## Mean nearest-neighbour distance of V3Mn3Sn2 (Amm2) as a function of biaxial strain in the (001) plane

At which biaxial strain in the (001) plane does the mean nearest-neighbour distance of V3Mn3Sn2 (Amm2) equal 2.4769 Å, within 0.0009 Å? The question is answered by SevenNet-l3i5 calculations in SevenNet. The admissible settings for a run are limited to -1.6, -0.8, 0, +0.8 and +1.6 %.

The first run, at 0 %, gives 2.4816 Å. This value is too high, and a single run does not show which way to go. A second run is therefore made at +0.8 %, giving 2.4769 Å. This satisfies the tolerance. In total the search comprised two runs.